For YCuO2 (P6_3/mmc), the lattice parameter a is to be brought to 3.526 Å, within 0.030 Å, by choice of share of Y replaced by Ga. Each run is a calculation with PBEsol in VASP 6.6.1. Runs can be carried out at 0, 25, 50, 75 and 100 % and at no other setting.

The search begins at 100 %, where the value is 2.974 Å. The first run used a setting at one end of the range, and its value was too low. Only settings on one side remain, so the next run uses 50 %. It gives 3.262 Å. A line through the last two points meets the target at about 4 %. The run at 0 %, the nearest setting, yields 3.512 Å. This meets the target 3.526 Å within the tolerance. The search ends, having taken three runs.

For reference, the runs are tabulated here in the order in which they were carried out.

\begin{tabular}{lr}
\hline
share replaced (\%) & a (Å) \\
\hline
100 & 2.974 \\
50 & 3.262 \\
0 & 3.512 \\
\hline
\end{tabular}